### Tuning the Fermi velocity of AgW (CsCl type) through the pressure

Using Elk with PBEsol, we search for the pressure at which the Fermi velocity of AgW (CsCl type) comes to 3.94 ×10⁵ m/s within 0.01 ×10⁵ m/s. All calculations start from structures that had already been relaxed with r2SCAN. Runs can be carried out at 0, 3, 6, 9 and 12 GPa but not in between or beyond these settings.

The first run, at 0 GPa, gives 3.77 ×10⁵ m/s. With the first run already at an end of the range and its value too low, there was just one direction left to go. Moving that way to 6 GPa gave 3.89 ×10⁵ m/s. A linear estimate from the last two results puts the target near 8.5 GPa. We therefore run at 9 GPa, the closest available setting, and obtain 3.94 ×10⁵ m/s. The result falls within the tolerance, which completes the search in three runs.